The task is to find the strain along [001] under uniaxial stress at which TaNbAl6 (C2/m) has a mean nearest-neighbour distance of 2.6837 Å, to within 0.0020 Å. The mean nearest-neighbour distance is calculated with CHGNet 0.3.0 in the chgnet package. Keep in mind that the crystal can be computed at 0, +0.8, +1.6 and +2.4 % only.

We start at 0 %. The result is 2.7209 Å. Next comes +1.6 %, which gives 2.6915 Å. It is chosen because the first run, made at the extreme setting, gave a value that was too high, so only settings on the opposite side are left to try. The linear estimate from the last two runs is about +2.02 %. The closest setting we can use is +2.4 %, and there the result is 2.6829 Å. That result is close enough to 2.6837 Å, and the search stops after three runs.